# ZnHgSe2 (R3m): finding the biaxial strain in the (11-20) plane that gives the wanted mean nearest-neighbour distance

To find the biaxial strain in the (11-20) plane at which the mean nearest-neighbour distance of ZnHgSe2 (R3m) comes to 2.5515 Å, give or take 0.0010 Å, I did a series of PBE runs in VASP. The only settings available for runs are 0, +0.8, +1.6 and +2.4 %.

Starting at 0 %, I get 2.5440 Å.
The result so far is too low. Since stretching a crystal usually moves its atoms apart, I moved to +0.8 %, which gives 2.5511 Å.
That is close enough to 2.5515 Å, so I ended the search here.